Matching a target formation energy within a set of crystals that contain aluminium

The task is to identify, among 11 crystals that contain aluminium, a crystal whose formation energy equals -0.836 eV/atom within 0.090 eV/atom. Calculations are performed with rSCAN in VASP 6.6.1 for one candidate at a time.

The table below gives, for each candidate, the mean nearest-neighbour distance obtained in earlier calculations.

```
candidate     structure  mean nearest-neighbour distance (Å)
Al4SbAsP2         P-42m                                 2.44
Al10WMo            P321                                 2.73
Ti2AlN              R3m                                 2.26
Al4As3P            Amm2                                 2.42
Al3InO4            Amm2                                 1.93
KAlSiO4            P31c                                 1.82
AlInSbN             R3m                                 2.16
Al2NiRh         Heusler                                 2.54
Al10WMo            P312                                 2.73
Al2Au      antifluorite                                 2.60
Al3SbAs2           P3m1                                 2.49
```

Among crystals that contain aluminium, a larger mean nearest-neighbour distance has in earlier results mostly gone together with a higher formation energy. The search uses this to decide which candidate to try.

The first candidate is Al10WMo (P321), for which the formation energy comes out as -0.231 eV/atom. Because the last result is too high, we move to Al2NiRh, whose mean nearest-neighbour distance of 2.54 Å is smaller. The calculation yields -0.865 eV/atom. Since the value falls inside the tolerance, the search ends here with this crystal as the one sought.